Pressure needed for a given lattice parameter a in Al3B5N8 (Amm2)

Goal: find the pressure at which the lattice parameter a of Al3B5N8 (Amm2) reaches 2.6412 Å, within 0.0020 Å. Calculations with r2SCAN+D3(BJ) in VASP 6.6.1. Runs are possible only at 0, 2, 4 and 6 GPa.

At 6 GPa the result is 2.6301 Å. As pressure usually shortens the lattice parameters, a value that is too low calls for a step toward 4 GPa. That run gives 2.6403 Å. Close enough to the target of 2.6412 Å. Search finished.